Dependence of the density of Al3Sb2As (Imm2) on biaxial strain in the (001) plane

For Al3Sb2As (Imm2), the biaxial strain in the (001) plane is sought that gives a density of 4.05 g/cm³ to within 0.01 g/cm³. Each setting is evaluated with PBE in VASP. Runs can be carried out at -3, -2, -1 and 0 %, and at no other settings.

At 0 %, the initial calculation yields 3.97 g/cm³.
It is known that stretching a crystal usually lowers its density. With the current value too low, the search therefore continues at -1 %, where the result is 4.01 g/cm³.
Drawing a straight line through the two most recent results puts the target near -2.0 %. The closest setting that can be used, -2 %, yields 4.06 g/cm³.
That value is acceptable, and the search is complete.